The target is a mean nearest-neighbour distance of 2.333 Å (within 0.003 Å) for CoNi3Si2Ge2 (P4mm). Calculations with PBEsol in VASP locate the required strain along [001] under uniaxial stress. The accessible settings are limited to -1.6, -0.8, 0, +0.8 and +1.6 %.

At -1.6 %, the initial calculation yields 2.314 Å.

Physical reasoning sets the next step: stretching a crystal usually moves its atoms apart. As the value is too low, the search continues at 0 % and obtains 2.351 Å.

Following a straight line through the latest pair of runs points to roughly -0.78 %. The calculation at -0.8 % returns 2.333 Å.

This value is within the tolerance, and the search stops here after three runs.

Below, the runs appear in the order in which they were made.

| strain (%) | mean nearest-neighbour distance (Å) |
|---|---|
| -1.6 | 2.314 |
| 0 | 2.351 |
| -0.8 | 2.333 |